The aim is to find the biaxial strain in the (0001) plane at which Co5CuAg2 (P3m1) has a mean nearest-neighbour distance of 2.4719 Å, to within 0.0010 Å. Each run uses PBEsol in VASP. Results can be obtained at -2.25, -1.5, -0.75 and 0 %, but not at intermediate settings.

Starting at 0 %, the calculation returns 2.4784 Å. The value so far is too high. Since stretching a crystal usually moves its atoms apart, the next setting is -1.5 %. It gives 2.4650 Å.

A straight line through the last two runs reaches the target at about -0.73 %. The nearest available setting is -0.75 %, which gives 2.4717 Å. The target was 2.4719 Å. This result is within the tolerance, so no further run is needed.